Target: volume per atom of AlGa4P5 (R3m) equal to 20.39 Å³ within 0.04 Å³, varying biaxial strain in the (0001) plane. Method PET-OMat-S, code UPET 0.3.1. There are no runs outside -2.25, -1.5, -0.75 and 0 %, so intermediate settings cannot be checked.

A first run at 0 % yields 20.87 Å³. The last value is too high, and stretching a crystal usually gives it more volume. The next setting is therefore -0.75 %, with a result of 20.63 Å³.

A straight-line estimate through the last two runs gives about -1.50 %. Running the nearest setting, -1.5 %, yields 20.39 Å³. The target was 20.39 Å³, and this result is within the tolerance, which ends the search.

Each run mentioned above is listed below, in the order it was performed.

```
strain (%)  volume per atom (Å³)
0                          20.87
-0.75                      20.63
-1.5                       20.39
```